# Finding a crystal with a given transverse speed of sound among crystals of space group P-3m1

The question is this. Which of 9 crystals of space group P-3m1 has a transverse speed of sound of 2.68 km/s, within 0.06 km/s? The transverse speed of sound is calculated for one candidate at a time, with PET-OMAD-S in UPET.

Earlier calculations give the volume per atom for every candidate. The following table lists them.

```
candidate  volume per atom (Å³)
Hf4Mo2CN5                10.913
YIn2N3                   13.122
La3ZnAg2                 26.208
MgZn2N2                  10.781
Sc3AgIr2                 17.025
Ta2Nb2BC                 14.068
Al3Cu                    14.742
ScGaInN3                 11.040
Al3RhRu2                 13.097
```

Earlier results suggest a rule that holds for crystals of space group P-3m1. Where the volume per atom is larger, the transverse speed of sound is mostly lower. We follow this rule in choosing candidates. The starting candidate is La3ZnAg2. The value obtained is 0.98 km/s. Too low. We move to a smaller volume per atom and select Sc3AgIr2, with 17.025 Å³. There the value is 2.11 km/s. A straight line through the last two results puts the target at a volume per atom of about 12.393 Å³. Of the remaining candidates, Al3RhRu2 comes nearest, at 13.097 Å³. It gives 3.65 km/s. A straight line through the two latest results suggests a volume per atom of about 15.571 Å³. Since Al3Cu lies nearest, at 14.742 Å³, it is calculated next. The value is 2.64 km/s. The result matches the target of 2.68 km/s. This crystal is the one sought.